For AlAgO2 (R3m) we are looking for the pressure that gives a lattice parameter c of 18.28 Å, with a tolerance of 0.01 Å. The calculations use PBE in Quantum ESPRESSO. The settings we can run are 0, 1.5, 3 and 4.5 GPa, and those are the only ones available to us.

A first run at 0 GPa gives 18.39 Å. The value so far is too high. We know that pressure usually shortens the lattice parameters, so the next setting should be on the side this points to. That is 1.5 GPa, and it gives 18.33 Å.

The linear estimate from the last two runs is about 2.7 GPa. We take 3 GPa, the nearest setting we have, which gives 18.28 Å. That falls within the tolerance, so we are done.

The table below lists every run from this section, in the order we ran them.

```json
[
  {"pressure (GPa)": 0, "c (Å)": 18.39},
  {"pressure (GPa)": 1.5, "c (Å)": 18.33},
  {"pressure (GPa)": 3, "c (Å)": 18.28}
]
```